Among 13 crystals that contain nitrogen, we seek a minimum direct gap of 0.961 eV, allowing a deviation of 0.100 eV. Calculations with PBEsol in GPAW proceed one candidate at a time. The crystal structures used here come from an earlier relaxation with PBE. Each candidate comes with a known mean atomic mass, listed here.

| candidate | structure | mean atomic mass (u) |
|---|---|---|
| Al2GaInN4 | Cm | 36.82 |
| YScAl2N4 | Cmmm | 30.48 |
| Si5GeN8 | I-4 | 23.22 |
| Y3Si6N11 | P4bm | 29.47 |
| Sc2AlN3 | Immm | 26.49 |
| HfSi2N4 | I-42d | 41.53 |
| Y3Sc2GaN6 | P3m1 | 42.53 |
| ScGaN2 | Pmmn | 35.67 |
| ScAl2InN4 | Pm | 33.72 |
| ScAl2N3 | Cm | 23.49 |
| Sc2InN3 | P-3m1 | 41.13 |
| Ge3Sn3N8 | R3 | 49.01 |
| AlGa4InN6 | P3m1 | 42.06 |

The choice of the next candidate follows a trend seen in earlier results for crystals that contain nitrogen: a higher mean atomic mass mostly comes with a smaller minimum direct gap.

We begin with Ge3Sn3N8, which gives 0.460 eV. This result is too low, so we turn to a crystal with a lower mean atomic mass: Y3Sc2GaN6, whose mean atomic mass is 42.53 u. It gives 0.981 eV. The crystal therefore satisfies the condition, and the search stops here.